# Finding the right strain along [100] under uniaxial stress for the density of CuAg5Sn2 (Pm)

The goal is to find the strain along [100] under uniaxial stress at which the density of CuAg5Sn2 (Pm) comes to 9.365 g/cm³, give or take 0.007 g/cm³. The tool for this is PBE, run in VASP. The calculations could be run only at -3, -1.5, 0, +1.5 and +3 %.

We start at 0 %. The result is 9.345 g/cm³. So far the value is too low. Physics tells us that stretching a crystal usually lowers its density. That points the search toward -1.5 %. The run there gives 9.379 g/cm³. No setting hits the target. The results for -1.5 % and 0 %, two neighbouring settings, bracket 9.365 g/cm³. Both miss by more than the tolerance. The nearest is -1.5 %, which gives 9.379 g/cm³. Drawing a straight line between the two results puts the target at roughly -0.9 %.